Searching among crystals of space group I4/mmm for a target formation energy

Out of 12 crystals of space group I4/mmm, I looked for one with a formation energy of -1.81 eV/atom, within 0.07 eV/atom. Each candidate was calculated in turn using r2SCAN in VASP 6.6.1. The table below lists the mean nearest-neighbour distance of each candidate, taken from earlier calculations.

| candidate | mean nearest-neighbour distance (Å) |
|---|---|
| NbW4 | 2.75 |
| MgSn2SeS2 | 2.67 |
| Hf4NbN5 | 2.22 |
| Cu2AgPt | 2.64 |
| TlPd3 | 2.83 |
| Nb3Pt4 | 2.73 |
| AgTe2Se | 2.90 |
| WMo2 | 2.74 |
| Ba2CuCl2O2 | 2.54 |
| SiGe2SnPb8 | 3.08 |
| AlCuPt2 | 2.64 |
| Al3Mo | 2.67 |

In earlier results for crystals of space group I4/mmm, the mean nearest-neighbour distance and the formation energy mostly rise together, with a larger mean nearest-neighbour distance going with a higher formation energy, and this guided the choice.

First, WMo2 was calculated, and the result is 0.00 eV/atom. The value is above the target, so the next candidate has a smaller mean nearest-neighbour distance. This is Hf4NbN5 (2.22 Å), which gives -1.84 eV/atom. The result is within the tolerance of the target, which means this is the crystal being looked for. The search took two runs.